Which strain along [100] under uniaxial stress gives Mn2AlB2 (Cmmm) the mean nearest-neighbour distance we want?

The task is to find the strain along [100] under uniaxial stress at which Mn2AlB2 (Cmmm) has a mean nearest-neighbour distance of 1.997 Å, within 0.001 Å. I use PBE in the unnamed plane-wave code for the calculations. Runs are available at -2.4, -1.6, -0.8 and 0 % and at no other setting.

I begin with 0 %, which yields 2.006 Å. With the value too high, I look at what we know: stretching a crystal usually moves its atoms apart. This points me to −1.6 %, and that run gives 2.000 Å. I fit a straight line to the last two runs and read off about −2.40 %. The run at −2.4 %, the nearest available setting, gives 1.997 Å. This meets the target of 1.997 Å within the tolerance, and the search stops.